The goal is a volume per atom of 15.3 Å³, within 0.1 Å³, among 15 crystals of space group P4/mmm that contain oxygen. The candidates are calculated one by one with SevenNet-l3i5+D3(BJ) in SevenNet. The following table lists the mean atomic mass of all candidates, which is already available.

| candidate | mean atomic mass (u) |
|---|---|
| NaSr2Ta3O10 | 56 |
| Ca2ZrHfO6 | 45 |
| NaYSn2O6 | 45 |
| La2ScAlO6 | 45 |
| Sr2TiSnO6 | 44 |
| LaYAl2O6 | 38 |
| Ba2HfPbO6 | 76 |
| Sr2TaAlO6 | 48 |
| BaSrZr2O6 | 50 |
| Sr2ScBiO6 | 53 |
| SrCaSn2O6 | 46 |
| BaSrHf2O6 | 68 |
| SrMgO2 | 36 |
| Ba2TaAlO6 | 58 |
| Mg2ZrHfO6 | 41 |

Earlier results for crystals of space group P4/mmm that contain oxygen show that those with a higher mean atomic mass mostly have a larger volume per atom, and this guides which candidate to try next. The first candidate is SrCaSn2O6, and its volume per atom comes out as 13.4 Å³. Because the result is too low, we choose BaSrHf2O6 next, whose mean atomic mass of 68 u is higher. Its value is 14.3 Å³. Below target. A candidate with a higher mean atomic mass is taken: Ba2HfPbO6, mean atomic mass = 76 u, giving 15.3 Å³. That matches the target of 15.3 Å³ closely enough, and this crystal is the one the search was after.